## Search over strain along [111] under uniaxial stress for a given volume per atom in TiNiGe (half-Heusler)

The aim is to find the strain along [111] under uniaxial stress at which the volume per atom of TiNiGe (half-Heusler) comes to 14.268 Å³, within 0.009 Å³, using LDA calculations in GPAW. Calculations can be carried out only at the following settings: 0, +0.8, +1.6 and +2.4 %.

At 0 %, the first run gives 14.150 Å³.

So far the result is too low, and stretching a crystal usually gives it more volume. This points to +1.6 % as the next setting, which yields 14.265 Å³. That result lies within the tolerance, so the search stops here after two runs.